For MgGeN2 (Pna2_1), the thickness of a film with (010) faces giving a band gap of 2.150 eV within 0.010 eV is located by calculations with PBEsol in VASP. Runs can be performed at 6.6, 9.9, 13.2 and 16.6 Å, and at no other setting.

Run 1 is made at 6.6 Å and gives 2.025 eV.

The first run used the extreme setting at one end of the available range, and its value was already too low. Only settings on one side of it could therefore raise the value, and the next run used 9.9 Å, which gave 2.157 eV. This lies within the tolerance of the target value, and the search ends here.